For Rh (fcc), the share of Rh replaced by Ag yielding a density of 10.618 g/cm³ to within 0.100 g/cm³ is sought. PBEsol calculations with SIESTA are used for this purpose. The search was confined to the discrete settings 0, 25, 50, 75 and 100 %.

The search is started at 75 %, where 11.117 g/cm³ is obtained.

This exceeds the target, and with only one run available the direction of change is unknown. A run at 50 % gives 11.507 g/cm³.

Since the previous step increased the deviation, a run on the opposite side, at 100 %, is performed and gives 10.672 g/cm³.

With this value, the target of 10.618 g/cm³ is reached within the tolerance after three runs, and the search was stopped.

The runs are summarized below in chronological order.

```
share replaced (%)  density (g/cm³)
75                           11.117
50                           11.507
100                          10.672
```